We screened 15 crystals that contain indium for a band gap of 2.4 eV, within 0.1 eV, by calculating one candidate at a time with PBE in GPAW 26.7.0. Structural relaxation had been performed beforehand with LDA.

The mean atomic mass, already known for every candidate, is listed in the following table.

| candidate | structure | mean atomic mass (u) |
|---|---|---|
| GaInTe2 | R-3m | 109.94 |
| ScAlInN3 | P3m1 | 38.13 |
| InPd6Pb | P4/mmm | 120.07 |
| GaIn3P4 | P-43m | 67.26 |
| Al2GaInO6 | R3 | 33.45 |
| In2S3 | R-3 | 65.16 |
| In3Ag2Au | Amm2 | 126.19 |
| Ga3In2AuBi6 | P3m1 | 157.47 |
| Al2GaInP4 | Pm | 45.30 |
| ScInN2 | P3m1 | 46.95 |
| InCuPI | R3m | 84.06 |
| AlInO3 | C2/m | 37.96 |
| InPd3 | Cu3Au type | 108.52 |
| ScInN2 | Cm | 46.95 |
| AlInO3 | R3c | 37.96 |

For crystals that contain indium, earlier results indicated that the band gap was mostly smaller when the mean atomic mass was higher. The choice of candidates followed this trend.

The calculation for Al2GaInP4, the first candidate, yielded 1.4 eV. As the result was too low, Al2GaInO6 followed, with a lower mean atomic mass of 33.45 u. It gave 3.4 eV. Drawing a straight line through the last two results gave an estimated mean atomic mass of about 39.38 u. The closest remaining candidate was ScAlInN3, with 38.13 u, which gave 1.7 eV. To raise the result, we selected AlInO3 (C2/m), whose mean atomic mass of 37.96 u was lower, and obtained 2.4 eV. This crystal was accordingly the one sought, and no further candidates were examined after four runs.